The question is which of 14 crystals of two elements has a density of 4.446 g/cm³, within 0.300 g/cm³. I calculated the density one candidate at a time with PBE in the unnamed plane-wave code. For each candidate I already had the mean atomic mass, shown in this table.

```
candidate     structure  mean atomic mass (u)
Sr2Ca      antifluorite                    72
WSb2           fluorite                   142
PtS         zinc blende                   114
Cs2Ru            P6/mmm                   122
Si5Ge2             R-3m                    41
Be5Te                P3                    29
PbF2           I4_1/amd                    82
Hf4O3             P-3m1                   109
Bi2Te3            P-3m1                   160
MgTe5             P-6m2                   110
Ta3Si2            P-3m1                   120
B3P                  C2                    16
BiH2             P6/mmm                    70
TiB3             I4/mmm                    20
```

For crystals of two elements, earlier results show that those with a higher mean atomic mass mostly have a higher density, so I used that to guide the choice.

I started with Si5Ge2, which gives 3.473 g/cm³.

To bring the value up, BiH2 is chosen for its higher mean atomic mass (70 u). Result: 4.387 g/cm³.

So this is the crystal I was looking for.